Search among crystals that contain magnesium for a set minimum direct gap

Which of 10 crystals that contain magnesium has a minimum direct gap of 1.1 eV, within 0.1 eV? We calculate the minimum direct gap one candidate at a time with r2SCAN+rVV10 in VASP 6.6.1. Before these calculations, all structures were relaxed with a different method, rev-vdW-DF2. The known mean atomic mass of all candidates is listed in the following table.

```
candidate         mean atomic mass (u)
MgGeSn4O6 (P4mm)                 55.65
MgGeSn2O4 (Cm)                   49.79
MgIn2Se4 (R-3m)                  81.40
MgZnO2 (P4mm)                    30.42
MgSn2O3 (P4/nmm)                 51.62
MgB2H8 (P-3m1)                    4.91
Mg2CdPbO4 (P4mm)                 54.03
MgSnO2 (P4mm)                    43.75
MgSn3O4 (P4mm)                   55.55
MgSnO2 (Pm)                      43.75
```

Candidates are chosen using a trend seen in earlier results for crystals that contain magnesium. Those with a higher mean atomic mass mostly show a smaller minimum direct gap.

1. The first candidate is MgGeSn2O4, and its minimum direct gap comes out as 1.3 eV.
2. The result exceeds the target. We move to a higher mean atomic mass and take Mg2CdPbO4 (54.03 u), which yields 1.3 eV.
3. This is too high, so the next candidate has a higher mean atomic mass: MgGeSn4O6, with 55.65 u. It gives 1.1 eV.

That meets the target of 1.1 eV within the tolerance. The search ends here, after three runs.